Using SevenNet with SevenNet-l3i5, we search for the biaxial strain in the (100) plane giving NiPtSi2 (Pmn2_1) an in-plane stress of 1.963 GPa, within 0.200 GPa. We can run at -1.6, -0.8, +0.8 and +1.6 % only.

At −0.8 %, the first result is −1.082 GPa.

It is known that more stretching needs more tensile stress. As the current value is too low, the search moves to +0.8 % and obtains 1.052 GPa.

From a straight line through the two latest results, the target should lie near +1.48 %. The closest setting, +1.6 %, gives 2.098 GPa.

The target of 1.963 GPa is thus met within the tolerance after three runs.

The runs described above are listed below in the order they were made.

```
strain (%)  in-plane stress (GPa)
−0.8                       −1.082
0.8                         1.052
1.6                         2.098
```